Calculations with rev-vdW-DF2, carried out in Quantum ESPRESSO 7.5, are used to find the pressure at which AlGaAu6H12 (R-3m) has a lattice parameter c of 20.498 Å, to within 0.005 Å. At settings other than 0, 1, 2 and 3 GPa, no runs could be done.

At 0 GPa, the first calculation yields 20.569 Å.

It is known that pressure usually shortens the lattice parameters. With the current value too high, the search therefore moves to 2 GPa, where the result is 20.497 Å.

With this value the tolerance is met, and the search is complete.

By interpolation between the runs, the setting that gives exactly 20.498 Å is about 1.97 GPa.